### Finding the biaxial strain in the (100) plane that gives LuAgS2 (I4_1/amd) the wanted in-plane stress

The question for this entry: at which biaxial strain in the (100) plane does the in-plane stress of LuAgS2 (I4_1/amd) reach 1.355 GPa, within 0.200 GPa? We answer it with PET-OMat-S calculations in UPET. Only -1.6, -0.8, +0.8 and +1.6 % are available as settings for a run.

A first calculation at +0.8 % yields 0.679 GPa.
The current result is too low. It helps to recall that more stretching needs more tensile stress. Following that, we moved to +1.6 %, with a result of 1.458 GPa.
That is within the tolerance, so the search ends here.